Worked exercise: setting the Fermi velocity of SrGa2 (P6/mmm) through the strain along [1-100] under uniaxial stress

For SrGa2 (P6/mmm), the question was which strain along [1-100] under uniaxial stress would bring the Fermi velocity to 5.695 ×10⁵ m/s, within 0.010 ×10⁵ m/s. Runs with PBEsol in VASP 6.6.1 were made to settle it. Runs could be carried out only at -0.8, 0, +0.8 and +1.6 %, so the search was restricted to these settings.

The search started with a run at 0 %, which gave 5.631 ×10⁵ m/s. As the first value was too low and its trend unknown, a second run was made at +0.8 %, which gave 5.521 ×10⁵ m/s.

A straight line through the last two runs reached the target at about -0.47 %. The nearest available setting was -0.8 %, which gave 5.691 ×10⁵ m/s. With the result inside the tolerance around the target of 5.695 ×10⁵ m/s, the search finished after three runs.